## Finding the strain along [100] under uniaxial stress that gives Fe2Co6NiSi3 (I4/mmm) a chosen density

Using VASP with PBEsol, we search for the strain along [100] under uniaxial stress at which the density of Fe2Co6NiSi3 (I4/mmm) equals 8.002 g/cm³ within 0.004 g/cm³. The runs are restricted to -2, -1, 0, +1 and +2 %, and no other settings can be used.

A first run at 0 % yields 7.985 g/cm³. The current value is too low, and stretching a crystal usually lowers its density. This points towards −1 %, where the result is 8.004 g/cm³.

This is within the tolerance, so the search stops here. Interpolated between the runs, the value of exactly 8.002 g/cm³ lies at about −0.89 %.